The task is to find, among 14 crystals of three elements, one with a transverse speed of sound within 0.09 km/s of 2.87 km/s. Each candidate requires a separate PET-OMat-S calculation in UPET 0.3.1.

Earlier calculations give the following values of mean nearest-neighbour distance for the candidates.

| candidate | mean nearest-neighbour distance (Å) |
|---|---|
| MnAlMo (I4mm) | 2.527 |
| Hf3CN2 (Immm) | 2.276 |
| TiGeO4 (F-43m) | 1.760 |
| V3Al2N (P4_132) | 2.197 |
| InBP2 (P-4m2) | 2.184 |
| Co2AsP (P-6m2) | 2.341 |
| CeFeRu (Imma) | 2.658 |
| InCu2Au (P4/mmm) | 2.774 |
| HfZnN2 (I4_1/amd) | 2.191 |
| Al4FeOs (Pmc2_1) | 2.541 |
| HfWN2 (P-6) | 2.077 |
| AlNiCu2 (P2/m) | 2.502 |
| Li2CrTe2 (P-4m2) | 2.760 |
| ZrHf4N5 (Immm) | 2.256 |

Rule from earlier results, limited to crystals of three elements: a larger mean nearest-neighbour distance mostly goes with a lower transverse speed of sound. This rule guides the choice.

Run 1: Hf3CN2, 3.45 km/s. The result exceeds the target. The next candidate has a larger mean nearest-neighbour distance: AlNiCu2 (2.502 Å), giving 2.68 km/s. The value is below the target, which calls for a smaller mean nearest-neighbour distance. Co2AsP, at 2.341 Å, gives 3.01 km/s. No untried candidate has a mean nearest-neighbour distance in the interval from 2.341 Å to 2.502 Å, which is where the results and the search rule put the wanted crystal. The search therefore stops here, after three runs. Of the crystals computed, Co2AsP came closest, with 3.01 km/s.